# Selecting among films with (010) faces by electron affinity

This section follows a search through 10 films with (010) faces for an electron affinity of 5.75 eV, with a tolerance of 0.20 eV, where each candidate was calculated in turn with r2SCAN in the unnamed plane-wave code. Previous calculations supply the band gap for all candidates, listed in the table that follows.

| candidate | crystal structure | film | band gap (eV) |
|---|---|---|---|
| Sc4AlN5(010) | Immm | 6.6 Å | 0.861 |
| In2O3(010) | Pbcn | 8.3 Å | 0.787 |
| NaHO(010) | P2_1/m | 8.4 Å | 3.276 |
| Al5As2P3(010) | Imm2 | 9.8 Å | 1.368 |
| Al2GaIn3N6(010) | Cm | 5.0 Å | 0.818 |
| ScIn2Cu3O6(010) | C2/m | 9.8 Å | 0.864 |
| ZrGeO4(010) | Cmmm | 16.9 Å | 1.573 |
| Cd4PbS5(010) | C2/m | 7.8 Å | 1.189 |
| CsCN(010) | Amm2 | 17.2 Å | 4.775 |
| Mg2CdSeS2(010) | Cmc2_1 | 7.1 Å | 3.049 |

Earlier results for films with (010) faces show that those with a larger band gap mostly have a smaller electron affinity, and this guided the choice of candidates.

1. The search begins with CsCN(010), which gives an electron affinity of 1.23 eV.
2. To raise the value, the search moves to a smaller band gap and takes ScIn2Cu3O6(010) (0.864 eV), which gives 3.49 eV.
3. Since the result lies below the target, the next candidate has a smaller band gap. It is In2O3(010), at 0.787 eV, and it gives 5.74 eV.

This is the crystal the search was looking for, so no further candidates were examined.